The aim is to identify which of 11 films with (11-20) faces has an ionisation energy of 6.1 eV, within 0.1 eV. The ionisation energy is calculated for one candidate at a time, using PBE in SIESTA. Prior to these calculations, all structures were relaxed with r2SCAN.

The table below lists the previously calculated band gap for each of the candidates.

```
candidate        crystal structure    film  band gap (eV)
Na2PtC2(11-20)               P-3m1   9.1 Å           0.20
InP(11-20)                wurtzite   6.3 Å           1.35
Zn5Te4Se(11-20)                R3m   8.5 Å           2.03
K2PtC2(11-20)                P-3m1  10.4 Å           0.75
ZnCdSeS(11-20)                 R3m   4.0 Å           2.59
SnPbSe2(11-20)                R-3m   8.7 Å           0.98
LaY3O6(11-20)                 P3m1   7.4 Å           3.21
NaLuS2(11-20)                 R-3m   7.7 Å           2.51
Zn2SeS(11-20)                 P3m1   3.9 Å           3.55
ScAlO3(11-20)                  R3c  10.1 Å           3.87
BaCd2P2(11-20)               P-3m1   4.5 Å           1.33
```

Previous calculations on films with (11-20) faces show a tendency for the ionisation energy to be higher when the band gap is larger. This tendency informs the choice of the next candidate.

The search begins with Na2PtC2(11-20). Its ionisation energy is calculated to be 3.2 eV. As the result is too low, a candidate with a larger band gap is taken next. For ZnCdSeS(11-20) (2.59 eV), the calculation gives 6.0 eV. The value agrees with the target of 6.1 eV within the tolerance, so this crystal is the one being looked for.